## Sifting through crystals of three elements for a given formation energy

Which of 14 crystals of three elements has a formation energy of −2.52 eV/atom, within 0.10 eV/atom? Calculations with SevenNet-0 in SevenNet, one candidate at a time, can find out.

Each candidate comes with a known mean atomic mass, shown in the following table.

| candidate | structure | mean atomic mass (u) |
|---|---|---|
| TaCrN2 | P4/mmm | 65.2 |
| HfNF | Pmn2_1 | 70.5 |
| Cd3BN3 | P4/mmm | 55.7 |
| ScZn2Ru | Heusler | 69.2 |
| Gd3GaO6 | Cm | 63.7 |
| Ca2PbO4 | Pbam | 50.2 |
| Si2Sn2Pb | R3m | 100.2 |
| TiTaCo2 | P4/mmm | 86.7 |
| ZrHfW4 | F-43m | 167.5 |
| ZrVN2 | P4/mmm | 42.5 |
| ZnPb2F6 | I4/mmm | 66.0 |
| NaInSe | P4/mmm | 72.3 |
| ZrTaSi4 | Pmma | 64.1 |
| ZrGeO4 | Pmma | 38.0 |

A useful pattern holds for crystals of three elements in earlier results: a higher mean atomic mass mostly comes with a higher formation energy.

A calculation for Cd3BN3 opens the search and yields 0.13 eV/atom.

Above the target, then. Next in line is ZrGeO4, chosen for its lower mean atomic mass of 38.0 u, and it gives −2.42 eV/atom.

This crystal fits, and the search ends here.